Using PBEsol in Quantum ESPRESSO 7.5, we look for the biaxial strain in the (001) plane that brings the strain normal to the plane of Sc2AsPO8 (I-4m2) to -0.801 %, with a tolerance of 0.090 %. The available settings are limited to -1.5, -0.75, +0.75 and +1.5 %.

Starting at +0.75 %, the result is -0.446 %. Our current value is too high, and a crystal that is stretched in a plane usually gets thinner across it. The search therefore moves to +1.5 %, which gives -0.858 %. That is within the tolerance, so the search ends here.